## Finding the share of S replaced by Te that gives PbS (rock salt) a wanted mean nearest-neighbour distance

Here we search for the share of S replaced by Te that gives PbS (rock salt) a mean nearest-neighbour distance of 3.12 Å, within 0.01 Å, using PBEsol in CP2K. Keep in mind that runs can be done at 0, 25, 50, 75 and 100 % and nowhere in between.

The first run, at 50 %, gives 3.15 Å. The result lies above the target. A second run at 100 % shows which way to go: it gives 3.27 Å.

The value moved the wrong way. On the other side, at 25 %, it is 3.08 Å. The target of 3.12 Å lies between the results for 25 % and 50 %, yet both miss the tolerance. We therefore report 50 %, the closer one, with 3.15 Å. Drawing a line between the two results, we would reach the target near 39 %.